For ScTlS2 (P6_3/mmc), the shear strain between [0001] and [1-100] giving a mean nearest-neighbour distance of 2.7148 Å within 0.0020 Å is located by calculations with r2SCAN in the unnamed code. Runs can be performed at 0, +1.8, +3.6 and +5.4 %, and at no other setting.

Starting at 0 %, the calculation returns 2.7501 Å.
The first run used the extreme setting at one end of the available range, and its value was already too high. Only settings on one side of it could therefore bring the value down, and the next run used +3.6 %, which gave 2.7253 Å.
The linear estimate from the last two runs is about +5.1 %. The run is made at +5.4 %, the nearest available setting, and gives 2.7150 Å.
This is within the tolerance, and the search was stopped after three runs.